My aim was to find the biaxial strain in its plane for which the minimum direct gap of Ge2SeS (single layer) comes to 1.47 eV with an accuracy of 0.01 eV. I did this with r2SCAN in GPAW 26.7.0. For the geometry of each crystal I used structures relaxed earlier with PBEsol. My calculations are limited to the settings -1.2, 0, +1.2 and +2.4 %.

I began with a run at 0 %, which gave 1.29 eV. The value was below the target, but with only one run I did not know in which direction to change the setting. I therefore tried +1.2 % next and got 1.38 eV. A linear estimate from the last two runs put the target at about +2.4 %. I could not use that value exactly, so I ran +2.4 % instead and obtained 1.47 eV. At +2.4 % I got 1.47 eV, which meets the target, so the search ended here after three runs.